Task: find the pressure at which the lattice parameter c of LaAgO2 (R-3m) reaches 18.0956 Å, within 0.0200 Å. Calculations use PBEsol in VASP 6.6.1. The calculations cover 0, 2.5, 5 and 10 GPa. No other settings are available.

First run, at 0 GPa: 18.1863 Å. Current result: too high. From physics, pressure usually shortens the lattice parameters. So the search moves to 5 GPa. Result: 18.0057 Å. By a straight line through the last two results, the target lies at about 2.5 GPa. Closest setting: 2.5 GPa. It gives 18.0909 Å. The result is close enough to 18.0956 Å. The search ends here, after three runs.